# Dependence of the mean nearest-neighbour distance of MgO (P6_3/mmc) on pressure

The aim is to find the pressure at which the mean nearest-neighbour distance of MgO (P6_3/mmc) reaches 1.9594 Å, within 0.0030 Å. This is determined by calculations with LDA in VASP. Runs are restricted to the settings 0, 4, 8, 12 and 16 GPa.

The first run, at 16 GPa, gives 1.9324 Å. At this stage the result was too low. It is known that pressure usually brings the atoms closer together. Accordingly, the search moved to 8 GPa, where the calculated value was 1.9605 Å. This satisfies the tolerance. In total the search comprised two runs.